For B2PN (P3m1), I want to know at which pressure the mean nearest-neighbour distance equals 1.6924 Å to within 0.0005 Å. I run GPAW 26.7.0 with r2SCAN at a series of settings to find out. My runs are restricted to 0, 1.5, 3 and 4.5 GPa.

At 0 GPa I get 1.6962 Å. The value so far was too high. Since pressure usually brings the atoms closer together, I moved to 1.5 GPa, on the side this points to, and obtained 1.6927 Å. That is close enough to the target of 1.6924 Å, and the search ends here.